# Search for the biaxial strain in the (0001) plane that gives GaN (wurtzite) a target volume per atom

At which biaxial strain in the (0001) plane does GaN (wurtzite) have a volume per atom of 11.87 Å³? A deviation of up to 0.03 Å³ is accepted. The search uses r2SCAN calculations run in VASP 6.6.1. Calculations can be performed at 0, +1.2, +2.4 and +3.6 % and at no other setting.

The first setting is 0 %. It yields 11.43 Å³. The current value is too low. It is known that stretching a crystal usually gives it more volume. The next setting is chosen on that basis. The run uses +2.4 %. It gives 11.86 Å³. This matches the target of 11.87 Å³ closely enough. The search ends.